Finding the biaxial strain in the (0001) plane that gives Co3NiSi4 (R3) a chosen density

We want the density of Co3NiSi4 (R3) to come to 6.71 g/cm³, within 0.01 g/cm³, and ask which biaxial strain in the (0001) plane achieves this. The answer comes from PBEsol calculations in VASP 6.6.1. Only the settings -0.75, 0, +0.75 and +1.5 % are open to calculation, and no values in between can be tried.

At 0 %, the starting point, the result is 6.77 g/cm³.

So far the value is too high. Physics gives a clear hint here: stretching a crystal usually lowers its density. Following that hint, we move to +0.75 % and obtain 6.71 g/cm³.

This result lies within the tolerance, which completes the search.